We determine the biaxial strain in the (001) plane at which the mean nearest-neighbour distance of BaFe2As2 (I4/mmm) reaches 2.506 Å to within 0.001 Å, using PBEsol calculations in GPAW. The search is restricted to the discrete settings -1.2, 0, +1.2 and +2.4 %.

The search begins at 0 %, where the value is 2.512 Å. The result to date is too high. It is established that stretching a crystal usually moves its atoms apart, so the search continues with -1.2 %, for which a value of 2.505 Å is obtained. Agreement with 2.506 Å is thus achieved within the tolerance, concluding the search after two runs.